At which share of P replaced by As does the lattice parameter c of CdSnP2 (I-42d) reach 11.7676 Å, within 0.0200 Å? This is answered with LDA calculations in SIESTA 5.4.2. The available settings are limited to 0, 25, 50, 75 and 100 %.

Starting at 25 %, the calculation gives 11.6478 Å. Too low. With one run the direction is unknown, so a second run is made at 50 %: 11.7710 Å. This is within tolerance. The search ends.